Ga3AlAs4 (Cm): biaxial strain in the (001) plane required for a given strain normal to the plane

The biaxial strain in the (001) plane at which the strain normal to the plane of Ga3AlAs4 (Cm) equals -0.89 %, to within 0.09 %, is found by calculations in MACE with MACE-MPA-0. The set of settings for which results can be obtained is limited to -1, -0.5, +0.5 and +1 %.

The first run, at -1 %, gives 0.98 %.

The current result is too high. It is known that a crystal that is stretched in a plane usually gets thinner across it. The search therefore moves to +0.5 %, which yields -0.46 %.

A straight line through the last two runs reaches the target at about +0.95 %. The nearest available setting is +1 %, which gives -0.90 %.

The deviation from the target -0.89 % is within the tolerance. The search ends here.